## Si4Sn (I-4m2): the biaxial strain in the (001) plane needed for a wanted strain normal to the plane

The aim is to find the biaxial strain in the (001) plane at which Si4Sn (I-4m2) has a strain normal to the plane of 0.9 %, to within 0.2 %. I use r2SCAN in VASP. I can run calculations only at the following settings: -2, -1, +1 and +2 %.

I start at -2 % and obtain 1.5 %.

Result so far: too high. It is known that a crystal that is stretched in a plane usually gets thinner across it, which points to -1 %. That run gives 0.8 %.

The value is close enough to 0.9 %, so I end the search after two runs.

I estimate by interpolation that exactly 0.9 % corresponds to about -1.14 %.